Which of 13 crystals of two elements has a minimum direct gap of 4.025 eV, within 0.300 eV, is determined by calculating the minimum direct gap for one candidate at a time with QSGW in VASP. All structures had previously been relaxed using r2SCAN. For every candidate, the mean atomic mass is available in advance, as listed here.

```
candidate    structure  mean atomic mass (u)
SiS2             I-42d                  30.7
InP        zinc blende                  72.9
BAs               R-3m                  42.9
SiGe            P6_3mc                  50.4
InP           P4_2/mnm                  72.9
MgO          rock salt                  20.2
SiC             P6_3mc                  20.0
MgF2            rutile                  20.8
BP                R-3m                  20.9
SiSe2            I-42d                  62.0
MgTe         NiAs type                  76.0
CaO          rock salt                  28.0
SnO2            rutile                  50.2
```

Among crystals of two elements, a higher mean atomic mass has mostly gone with a smaller minimum direct gap in earlier results. The choice of candidate is guided by this.

The minimum direct gap of MgTe, taken first, comes out as 3.433 eV.

As the last value lies below the target, InP (zinc blende), with a lower mean atomic mass of 72.9 u, follows. It yields 1.548 eV.

The result for InP (zinc blende) moved away from the target, against the rule of thumb, so the mean atomic mass is not all that counts. The search is continued. A lower mean atomic mass is sought because the last value is too low. The candidate SiSe2 (62.0 u) is taken and gives 4.083 eV.

The crystal sought is thereby found, and no further candidates are examined.